Our task is to find the strain along [001] under uniaxial stress at which Zn2GaCuS4 (I-42m) has a volume per atom of 18.83 Å³, within 0.01 Å³. Calculations with PET-MAD-S 1.6+D3(BJ), run in UPET, will answer it. The choice is restricted to -1, 0, +1 and +2 %, since these are the only settings at which a run can be made.

We begin at 0 % and obtain 18.80 Å³. So far the value is too low. Physics gives a clear hint here: stretching a crystal usually gives it more volume. Following that hint, we move to +1 % and obtain 18.84 Å³. This result lies within the tolerance, which completes the search. Interpolation between the runs places exactly 18.83 Å³ at about +0.75 %.